Calculations with r2SCAN in VASP are used to identify which of 12 crystals that contain titanium has a band gap of 3.948 eV, within 0.100 eV. The candidates are treated one at a time. All values refer to crystal structures that had been relaxed with PBEsol in an earlier step. The table below lists the candidates together with their mean atomic masses, which are already known.

```
candidate           mean atomic mass (u)
TiSnS4 (Cmmm)                      49.14
Mg2TiSnO6 (R3)                     31.12
HfTi3O8 (Cm)                       37.51
Zr2TiTaSi4 (Pmmm)                  65.45
La2TiZnO6 (R-3)                    48.71
Ti3GeO8 (R3m)                      28.69
Ti3GeO8 (P2/m)                     28.69
Ti2Ta2NiIr5 (P4mm)                147.74
SrTiSnPbO6 (Pmmm)                  55.74
Ti2FeS4 (C2/m)                     39.97
HfTiPb2O6 (P4mm)                   73.68
ScHf3Ti4Si8 (Pm)                   62.29
```

Within crystals that contain titanium, earlier results show a smaller band gap mostly accompanying a higher mean atomic mass, which guides the selection.

Starting with Mg2TiSnO6, the calculation gives a band gap of 3.705 eV.

This is too low, so a crystal with a lower mean atomic mass is taken next: Ti3GeO8 (R3m), whose mean atomic mass is 28.69 u. It gives 3.966 eV.

This crystal is therefore the one sought, and the search ends.